Among 14 point defects in crystals that contain gallium, a crystal with a substitution energy of 1.2 eV, within 0.1 eV, was sought by calculating the substitution energy of one candidate after another with PBEsol in VASP.

The candidates and their change in volume per atom, as known from earlier calculations, are set out below.

| candidate | crystal structure | defect | change in volume (%) |
|---|---|---|---|
| Ba5Ga5Sn | P-6m2 | Pb-doped, cell of 44 atoms | 0.12 |
| Be4GaRe | F-43m | Ge-doped, cell of 48 atoms | -0.04 |
| Sc4GaN5 | R-3m | In-doped, cell of 40 atoms | 1.57 |
| Li2Ga2InAs | P3m1 | Si-doped, cell of 36 atoms | -0.41 |
| Al2GaInN4 | Pm | Ge-doped, cell of 32 atoms | 0.73 |
| AlGaIn2Sb4 | R3m | Si-doped, cell of 32 atoms | 0.39 |
| GaInP2 | R3m | Zn-doped, cell of 32 atoms | -1.91 |
| Ga3Sb2As | P3m1 | S-doped, cell of 24 atoms | -1.65 |
| AlGa3In2Sb6 | P3m1 | S-doped, cell of 36 atoms | -0.85 |
| GaIn5N6 | P31m | Mg-doped, cell of 36 atoms | -0.89 |
| Ga3SbAsP | P3m1 | Si-doped, cell of 24 atoms | -2.85 |
| Al3GaO6 | R3 | N-doped, cell of 40 atoms | 0.63 |
| Al4Ga2AsP5 | Cm | Pb-doped, cell of 36 atoms | 2.11 |
| RbGaSbH | P3m1 | Bi-doped, cell of 36 atoms | 0.57 |

The choice was guided by earlier results for point defects in crystals that contain gallium, in which a larger change in volume per atom usually accompanied a higher substitution energy.

A calculation for S-doped AlGa3In2Sb6, the first candidate, yields -0.2 eV.

The result lies below the target, and the search moves to a larger change in volume per atom. For Si-doped AlGaIn2Sb4 (0.39 %) the calculation yields 1.1 eV.

This crystal is therefore the one that was sought, and the search ended there.